The aim is to find the isotropic strain at which GaN (wurtzite) attains a shortest interatomic distance of 1.893 Å, to within 0.003 Å. Calculations with LDA in the unnamed plane-wave code provide the answer. We restrict the runs to -3, -2.4, -1.8, -1.2, -0.6 and 0 %, and no intermediate settings are computed.

The search starts at 0 %, where the result is 1.927 Å.
The value so far is too high. Since stretching the lattice lengthens the bonds, the search moves to -1.2 %, which gives 1.904 Å.
A straight line through the last two runs reaches the target at about -1.77 %. The nearest available setting is -1.8 %, and it gives 1.893 Å.
This meets the target of 1.893 Å within the tolerance, so no further runs are needed.